### Progress report: pressure and the density of Al4GeC2 (R3m)

My target is a density of 3.435 g/cm³ for Al4GeC2 (R3m), with a tolerance of 0.010 g/cm³. I vary the pressure and calculate each setting with PBE in CP2K 2026.2. Runs are possible only at 0, 1.5, 3 and 6 GPa, so the answer has to come from these settings.

My first calculation was at 0 GPa. The result is 3.328 g/cm³.

The value so far was too low. Since pressure raises the density, I moved to 3 GPa, on the side this points to, and obtained 3.431 g/cm³.

This meets the target within the tolerance, so I concluded the search after two runs.